The aim was a transverse strain of 0.296 % for Al3GaO6 (R-3), within 0.050 %, by adjusting the strain along [0001] under uniaxial stress. All runs were CHGNet 0.3.0 calculations in the chgnet package. The set-up only allows runs at -3, -1.5, +1.5 and +3 %, so I can't check any intermediate values.

I started at +1.5 %, which gave −0.215 %. Because a crystal that is stretched in one direction usually shrinks across it, a value that is too low tells you which side of the range to search. I therefore went to −3 % and got 0.539 %. A straight line through the last two runs reaches the target at about −1.5 %. The nearest available setting is −1.5 %, which gave 0.274 %. That falls within the tolerance, so no further runs were needed.